Among 9 crystals of space group P-42m that contain nitrogen, one with a lattice parameter c of 4.524 Å, within 0.010 Å, was searched for by calculating candidates one by one with PET-OMAD-S+D3(BJ) in UPET 0.3.1. The mean atomic mass of each candidate is already known and listed below.

| candidate | mean atomic mass (u) |
|---|---|
| Y2GaInN4 | 52.30 |
| YScAl2N4 | 30.48 |
| ScAl2BN4 | 20.72 |
| Sc2GaInN4 | 41.31 |
| ScAl2GaN4 | 28.08 |
| Al2GaInN4 | 36.82 |
| ScAl2InN4 | 33.72 |
| YAl2GaN4 | 33.58 |
| GaInB2N4 | 32.77 |

For crystals of space group P-42m that contain nitrogen, earlier results indicate that the lattice parameter c is mostly larger where the mean atomic mass is higher. This served as a guide in the search.

The first candidate, YAl2GaN4, gives a lattice parameter c of 4.646 Å. Next, ScAl2GaN4 was chosen for its lower mean atomic mass of 28.08 u, since the previous value was too high. It yields 4.529 Å. No other candidates were needed, because this crystal meets the target of 4.524 Å within the tolerance.